At which pressure does SiGe2 (C2/m) reach a lattice parameter b of 3.946 Å, within 0.005 Å? We answer this with Tersoff calculations in LAMMPS. Runs can only be done at 0, 2, 4 and 8 GPa.

Starting at 8 GPa, the calculation yields 3.841 Å.
It is known that pressure usually shortens the lattice parameters. As the current value is too low, the search moves to 4 GPa and obtains 3.889 Å.
From a straight line through the two latest results, the target should lie near −0.8 GPa. The closest setting, 0 GPa, gives 3.946 Å.
Since this falls within the tolerance, no further run is needed.